We asked at which share of N replaced by O the lattice parameter c of Ta3Mo3N4 (P4mm) reaches 12.4136 Å, to within 0.0020 Å, and answered this with PET-OMAD-S calculations in UPET. The setting can take only the values 0, 5, 12.5 and 25 %, and no other values were available for the calculations.

Starting at 12.5 %, we obtain 12.3981 Å.

Because the value is too low and one run gives no direction, we made a second run at 0 %. This yields 12.4134 Å.

This is within the tolerance, so the search is complete.